Finding the share of In replaced by Tl at which In4CdAs4Se (R3m) reaches a target volume per atom

At which share of In replaced by Tl does the volume per atom of In4CdAs4Se (R3m) reach 31.2 Å³, within 0.1 Å³? We answer this with PBE calculations in the unnamed plane-wave code. Only a fixed set of settings can be used. These are 0, 25, 50, 75 and 100 %.

At 0 %, the first run gives 29.7 Å³. The first run already sat at an end of the range and came out too low. So the search can only move in one direction. We try 25 % next. It gives 30.2 Å³. A linear estimate puts the target at about 75 %. We choose the nearest setting, 75 %. The run gives 31.2 Å³. The result lies within the tolerance of the target value. We stop.